### Selecting crystals of space group C2/m by their formation energy: a worked example

Which of 11 crystals of space group C2/m has a formation energy of -0.390 eV/atom, within 0.070 eV/atom? The formation energy is calculated for one candidate at a time with optB88-vdW in VASP 6.6.1. The following table gives the mean nearest-neighbour distance of the candidates, taken from earlier calculations.

| candidate | mean nearest-neighbour distance (Å) |
|---|---|
| W7Mo | 2.75 |
| Al3Cu | 2.68 |
| MgBi2O6 | 2.04 |
| MgP2O6 | 1.59 |
| ReW7 | 2.74 |
| TaNbW2 | 2.80 |
| Sn4TeSeS2 | 2.97 |
| Ti2Co3PtIr2 | 2.64 |
| BiSeS | 2.57 |
| MgSb2O6 | 1.96 |
| MgAs2O6 | 1.75 |

To decide which candidate to try, we use what is known about crystals of space group C2/m. Earlier results show that those with a larger mean nearest-neighbour distance mostly have a higher formation energy.

The first candidate is MgAs2O6. Its formation energy comes out as -1.633 eV/atom. Too low. Following the rule of thumb, we pick BiSeS, with a larger mean nearest-neighbour distance of 2.57 Å. The result is -0.376 eV/atom. This result is within the tolerance, so this is the crystal being sought.